Finding the pressure that gives C (diamond) the wanted lattice parameter a

The question here is at which pressure the lattice parameter a of C (diamond) reaches 3.5611 Å, within 0.0020 Å. We answer it with PBE calculations in ABINIT. Runs can only be done at the following settings: 0, 4, 8, 12 and 16 GPa.

Our first run is at 16 GPa, with a result of 3.5315 Å.
The value so far is too low. Since pressure usually shortens the lattice parameters, the next setting to try is 8 GPa, and it gives 3.5514 Å.
A straight line through the last two runs reaches the target at about 4.1 GPa. The nearest available setting is 4 GPa, which gives 3.5618 Å.
This is close enough to the target of 3.5611 Å, which ends the search after three runs.